The aim here is to find the biaxial strain in the (001) plane at which the mean nearest-neighbour distance of ZrTiPb2O6 (Pmm2) reaches 2.0363 Å, within 0.0006 Å. This is done with calculations using PBEsol in VASP 6.6.1. Only a fixed set of settings is available for the runs, namely -1, -0.5, 0, +0.5 and +1 %.

At +0.5 %, the first calculation gives 2.0387 Å. Because stretching a crystal usually moves its atoms apart, and the value at this point is too high, it makes sense to move to −0.5 %. This run gave 2.0328 Å.

A linear estimate from the last two runs gives about +0.09 %. The next run is therefore made at 0 %, the nearest available setting, and gives 2.0361 Å. With this value inside the tolerance, the search is finished.